Among 10 films with (100) faces that contain phosphorus, the search looks for one whose work function comes to 4.36 eV, give or take 0.02 eV, calculating candidates one by one with PBE in GPAW 26.7.0. Earlier calculations already provide the mean nearest-neighbour distance of each candidate, listed in the table below.

```
candidate,crystal structure,film,mean nearest-neighbour distance (Å)
CoAsP(100),P2_1,15.6 Å,2.26
TaAsP(100),C2/m,16.1 Å,2.56
CrFeBP(100),Pmn2_1,5.1 Å,2.12
TaVP2(100),Imm2,4.9 Å,2.38
Al5Sb3P2(100),–,"14 Å, P at the surface",2.65
Co2ReWP2(100),Pmn2_1,5.7 Å,2.27
Nb2AsP(100),Imm2,6.8 Å,2.49
Mn3BP2(100),–,"8 Å, B at the surface",2.17
CoPtW2P2(100),Pmn2_1,4.0 Å,2.36
Mn3P2Te(100),–,"8 Å, Te at the surface",2.37
```

For films with (100) faces that contain phosphorus, previous calculations show that those with a larger mean nearest-neighbour distance usually have a smaller work function, and the search makes use of this trend.

The first candidate is Nb2AsP(100), and its work function comes out at 4.58 eV. Since the value is above the target, the search moves to a crystal with a larger mean nearest-neighbour distance, namely Al5Sb3P2(100) (2.65 Å), which gives 4.36 eV. With that, the target of 4.36 eV is met within the tolerance, and the search has found its crystal after two runs.